Finding the biaxial strain in the (0001) plane that gives Co3Ni4Cu3 (P3m1) a chosen density

The task here is to find the biaxial strain in the (0001) plane that brings the density of Co3Ni4Cu3 (P3m1) to 9.65 g/cm³, with a tolerance of 0.02 g/cm³. The answer comes from calculations with PBEsol using the unnamed code. Calculations are available only at the following settings: -3, -2, -1 and 0 %.

A first run at 0 % yields 9.38 g/cm³. The value so far is too low. Since stretching a crystal usually lowers its density, the next setting should lie on the side this indicates, so we try -1 %. It gives 9.51 g/cm³. If we draw a straight line through the last two results, it meets the target near -2.1 %. We run at -2 %, the closest setting available, and obtain 9.65 g/cm³. That is close enough to 9.65 g/cm³, and the search stops after three runs.